## Search over share of Cl replaced by I for a prescribed lattice parameter c in BaCl2 (Pnma)

Target: a lattice parameter c of 10.6178 Å (tolerance 0.0600 Å) for BaCl2 (Pnma), adjusted through the share of Cl replaced by I. Method: PET-OMAD-S, UPET. The computed settings are restricted to 0, 12.5, 87.5 and 100 %.

The first run, at 87.5 %, gives 10.3982 Å. The result lies below the target. A second run at 0 %, needed to establish the direction, gives 9.3599 Å. The direction of the last step was wrong. Reversing it, the run at 100 % gives 10.6003 Å. The deviation from the target of 10.6178 Å is within the tolerance, and the search ends after three runs.